# Biaxial strain in the (0001) plane as a route to a target strain normal to the plane in CoNiSi4 (R-3m)

To find the biaxial strain in the (0001) plane that brings the strain normal to the plane of CoNiSi4 (R-3m) to −0.61 % within 0.10 %, runs with LDA in CP2K 2026.2 are made at several settings. Runs could be performed at -2, -1, +1 and +2 % and at no other settings.

To begin with, a run at −1 % gives 0.63 %. Here the value was too high, and a crystal that is stretched in a plane usually gets thinner across it. The next setting chosen on that basis was +2 %, giving −1.20 %. A straight line through the last two runs reaches the target at about +1.0 %. The nearest available setting is +1 %, which gives −0.62 %. That result is within the tolerance, and no further runs were needed.

For reference, the following table gathers every run described above in the sequence in which it was made.

| strain (%) | normal strain (%) |
|---|---|
| −1 | 0.63 |
| 2 | −1.20 |
| 1 | −0.62 |